We sought, among 11 crystals with the wurtzite structure, a crystal with a lattice parameter c of 6.7486 Å to within 0.0800 Å. Candidates were calculated one after another with CHGNet 0.3.0+D3(BJ) using the chgnet package. Below, each candidate is listed together with its known mean atomic mass.

```json
[
  {"candidate": "AlP", "mean atomic mass (u)": 29.0},
  {"candidate": "CuI", "mean atomic mass (u)": 95.2},
  {"candidate": "AlN", "mean atomic mass (u)": 20.5},
  {"candidate": "AlSb", "mean atomic mass (u)": 74.4},
  {"candidate": "HgS", "mean atomic mass (u)": 116.3},
  {"candidate": "CuBr", "mean atomic mass (u)": 71.7},
  {"candidate": "GaN", "mean atomic mass (u)": 41.9},
  {"candidate": "BN", "mean atomic mass (u)": 12.4},
  {"candidate": "InP", "mean atomic mass (u)": 72.9},
  {"candidate": "CdS", "mean atomic mass (u)": 72.2},
  {"candidate": "ZnS", "mean atomic mass (u)": 48.7}
]
```

Among crystals with the wurtzite structure, a higher mean atomic mass has mostly been found together with a larger lattice parameter c in earlier results, and the selection of candidates was guided accordingly.

We began with AlN, for which the lattice parameter c is 4.9663 Å. To raise the result, we selected a crystal with a higher mean atomic mass: AlSb, at 74.4 u. Its calculation yields 7.2480 Å. Linear estimation from the two most recent results points to a mean atomic mass of about 62.6 u. Among the remaining crystals, CuBr, with 71.7 u, is closest and gave 6.5197 Å. As the result falls short of the target, we turned to a crystal with a higher mean atomic mass, namely InP (72.9 u), which yields 6.8079 Å. As this value matches the target within the tolerance, the search ends with this crystal, after four runs in total.